**Pressure needed for a given density in H4CSN2 (Pmc2_1)**

This entry records a search for the pressure at which H4CSN2 (Pmc2_1) attains a density of 1.634 g/cm³ to within 0.020 g/cm³, using r2SCAN+D3(BJ)-ATM in the unnamed code. Calculations for this entry are available only at 0, 1, 2 and 4 GPa.

The opening run is made at 0 GPa and comes out at 1.479 g/cm³. The value so far is too low, and since pressure raises the density, the next setting to try is 1 GPa, which gives 1.595 g/cm³. The direction is right but the distance too short. At 4 GPa, further along, the value comes out at 1.807 g/cm³. By a linear estimate from the last two runs, the target should lie near 1.6 GPa. Using the closest available setting, 2 GPa, gives 1.686 g/cm³. Between the neighbouring settings 1 GPa and 2 GPa the result passes the target of 1.634 g/cm³, but neither of them lands within the tolerance. The best available is 1 GPa, which gives 1.595 g/cm³, and a straight line drawn between the two results meets the target at about 1.4 GPa.

All runs from the steps above are collected in the table below, kept in the order in which they were done.

| pressure (GPa) | density (g/cm³) |
|---|---|
| 0 | 1.479 |
| 1 | 1.595 |
| 4 | 1.807 |
| 2 | 1.686 |